## Finding the biaxial strain in the (001) plane that gives CuF2 (P4_2/mnm) a target density

The task is to find the biaxial strain in the (001) plane at which CuF2 (P4_2/mnm) has a density of 4.73 g/cm³, to within 0.01 g/cm³. The calculations use MACE-MPA-0 in MACE. Keep in mind that runs are possible only at -2.4, -1.2, 0, +1.2 and +2.4 %.

Our first calculation is at 0 %. It gives 4.79 g/cm³.

So far the result is too high. We know that stretching a crystal usually lowers its density, and this tells us which side to move to. The next setting is +1.2 %, and it gives 4.73 g/cm³. So the answer is +1.2 %, giving 4.73 g/cm³. It took two runs to get there.